**Search over biaxial strain in the (001) plane for a target minimum direct gap in Sc3In2N5 (I4/mmm)**

Sought here is the biaxial strain in the (001) plane that gives Sc3In2N5 (I4/mmm) a minimum direct gap of 0.315 eV within 0.005 eV. The values come from PBE in FLEUR. Prior to these calculations, PBEsol was used to relax the structures. At settings other than -3, -2, -1 and 0 %, no runs can be done.

The search begins at -1 %, with a result of 0.345 eV. With the value above target and no direction yet known, a run at -2 % follows and yields 0.314 eV. The target of 0.315 eV is met within the tolerance, and the search is complete after two runs.